Which of 14 bismuth-doped crystals has a maximum gap near the Fermi level of 0.875 eV, within 0.100 eV? We calculate the maximum gap near the Fermi level one candidate at a time with PBEsol in VASP 6.6.1.

Earlier calculations give the distance to the site's neighbours of each candidate, listed below.

```json
[
  {"candidate": "HfSiO4", "crystal structure": "F-43m", "defect": "Bi-doped, cell of 24 atoms", "mean distance to neighbours (Å)": 2.115},
  {"candidate": "AlB2Sb2As", "crystal structure": "P3m1", "defect": "Bi-doped, cell of 24 atoms", "mean distance to neighbours (Å)": 2.370},
  {"candidate": "ZrTiPb2O6", "crystal structure": "P4mm", "defect": "Bi-doped, cell of 30 atoms", "mean distance to neighbours (Å)": 2.336},
  {"candidate": "MgSc2Se4", "crystal structure": "I4_1/amd", "defect": "Bi-doped, cell of 28 atoms", "mean distance to neighbours (Å)": 2.753},
  {"candidate": "Li2HfPbSe4", "crystal structure": "Pmm2", "defect": "Bi-doped, cell of 32 atoms", "mean distance to neighbours (Å)": 2.792},
  {"candidate": "SnSiO4", "crystal structure": "Cmmm", "defect": "Bi-doped, +2% biaxial strain in the (001) plane, cell of 24 atoms", "mean distance to neighbours (Å)": 2.171},
  {"candidate": "Zn3Cd2Te2Se3", "crystal structure": "R3m", "defect": "Bi-doped, cell of 30 atoms", "mean distance to neighbours (Å)": 2.665},
  {"candidate": "MgZnSn2O6", "crystal structure": "R3", "defect": "Bi-doped, cell of 40 atoms", "mean distance to neighbours (Å)": 2.243},
  {"candidate": "Sc2ZnSnO6", "crystal structure": "R3", "defect": "Bi-doped, cell of 40 atoms", "mean distance to neighbours (Å)": 2.247},
  {"candidate": "BaZr2PbO6", "crystal structure": "Pmm2", "defect": "Bi-doped, cell of 40 atoms", "mean distance to neighbours (Å)": 2.391},
  {"candidate": "Mg3Pb3SeS5", "crystal structure": "P3m1", "defect": "Bi-doped, cell of 48 atoms", "mean distance to neighbours (Å)": 2.903},
  {"candidate": "La2Pt2O7", "crystal structure": "Fd-3m", "defect": "Bi-doped, cell of 44 atoms", "mean distance to neighbours (Å)": 2.478},
  {"candidate": "BeTe", "crystal structure": "wurtzite", "defect": "Bi-doped, cell of 36 atoms", "mean distance to neighbours (Å)": 2.474},
  {"candidate": "BeCd2Te3", "crystal structure": "P3m1", "defect": "Bi-doped, cell of 24 atoms", "mean distance to neighbours (Å)": 2.658}
]
```

We let earlier results for bismuth-doped crystals guide the choice. In those, the ones with a larger distance to the site's neighbours mostly have a smaller maximum gap near the Fermi level. For Bi-doped BaZr2PbO6, the first candidate, we obtain 2.663 eV. With the result above the target, the next choice is Bi-doped Li2HfPbSe4, which has a larger distance to the site's neighbours of 2.792 Å. Its result is 0.527 eV. A straight line through the last two results puts the target at a distance to the site's neighbours of about 2.727 Å. Of the crystals left, Bi-doped MgSc2Se4 comes nearest, at 2.753 Å, and gives 0.828 eV. With this result within the tolerance, we have found our crystal after three runs in total.